### How biaxial strain in the (0001) plane controls the volume per atom of AlPO4 (P3_121)

Goal of this search: a volume per atom of 14.20 Å³ for AlPO4 (P3_121), with a tolerance of 0.05 Å³. The setting varied is biaxial strain in the (0001) plane. Calculations use PBE in GPAW 26.7.0. We may pick from -2, -1, 0, +1 and +2 %. No other setting can be run.

The first run, at 0 %, gives 13.76 Å³. Here the result is too low. It is known that stretching a crystal usually gives it more volume. Following this, we try +1 %. It yields 13.99 Å³. Next comes a linear estimate. The last two runs point to about +1.9 %. At +2 %, the closest setting, the result is 14.22 Å³. This is within the tolerance. The search ends.